Which biaxial strain in its plane gives MoS2 (single layer) a mean nearest-neighbour distance of 2.4457 Å, within 0.0008 Å? Runs with REBO in LAMMPS 22 Jul 2025 settle it. Calculations can be done at 0, +0.5, +1 and +1.5 % and at no other setting.

At 0 % the result is 2.4439 Å.

The value so far is too low. Since stretching a crystal usually moves its atoms apart, the next setting is +0.5 %. It gives 2.4481 Å. The search ends without a match. The target of 2.4457 Å falls between the results for 0 % and +0.5 %, which are adjacent settings, and both miss the tolerance. 0 % comes closest at 2.4439 Å. Linear interpolation puts the target near +0.21 %.